**A target minimum direct gap among crystals that contain aluminium**

We want a crystal among 14 crystals that contain aluminium whose minimum direct gap is 0.867 eV to within 0.100 eV. Each candidate is calculated separately with r2SCAN in GPAW. Known mean nearest-neighbour distances from earlier calculations, one per candidate:

```
candidate   structure  mean nearest-neighbour distance (Å)
LaAl2BiO6       P-3m1                               1.9646
Al4Bi2SbAs      P-42m                               2.5963
GaAlSb2         P-4m2                               2.6617
LaScAl2O6       P-3m1                               1.9344
AlGa4As5          R3m                               2.4580
ZrAl2PbO6      P4/mmm                               1.9896
LuScAl2S6      P2_1/c                               2.3603
CaAl2S4        spinel                               2.4899
LaLuAl2O6      P4/mmm                               2.0044
AlGa2P2N        I-4m2                               2.2011
AlIn3AsP3        P3m1                               2.4962
ZrAl2PbO6       I-42m                               1.9973
GaAlP2           P3m1                               2.3708
Al2SiGeO7          Cm                               1.7046
```

Earlier calculations on crystals that contain aluminium show mean nearest-neighbour distances and minimum direct gaps mostly moving in opposite directions: a larger mean nearest-neighbour distance tends to come with a smaller minimum direct gap. The search relies on this.

The search starts with LaLuAl2O6, which yields 4.209 eV.

To bring the value down, the next choice has a larger mean nearest-neighbour distance: GaAlSb2, with 2.6617 Å, giving 0.916 eV.

The result meets the target, so this crystal ends the search.